This section asks which pressure gives AlSb (zinc blende) a minimum direct gap of 3.39 eV, within 0.02 eV. Each run is a PBE0 calculation in VASP 6.6.1. The geometries were taken from an earlier relaxation carried out with PBEsol. The choice is restricted to the settings 0, 0.5, 1 and 2 GPa, since runs are possible at these values only.

At 0 GPa, the starting point, the result is 3.09 eV. Next came 1 GPa, which gave 3.24 eV. It was chosen because the first run, made at the outermost setting, had produced a value that was too low, leaving only the settings on one side. A straight line through the last two runs reaches the target at about 2.00 GPa. The nearest available setting is 2 GPa, which gives 3.39 eV. This meets the tolerance, and the search ends here, having taken three runs in total.